Volume per atom of FeNiSi2 (Pmn2_1) as a function of biaxial strain in the (001) plane

A target volume per atom of 11.111 Å³, with a tolerance of 0.030 Å³, is set for FeNiSi2 (Pmn2_1). The required biaxial strain in the (001) plane is located by calculations with PBEsol in VASP. No settings other than -4.5, -3, -1.5 and 0 % can be used for runs.

A value of 10.921 Å³ results from the initial run at −4.5 %. Because stretching a crystal usually gives it more volume, and the value so far is too low, the search was moved to −3 %. A value of 11.098 Å³ was found. The tolerance is met, and the search is concluded after two runs.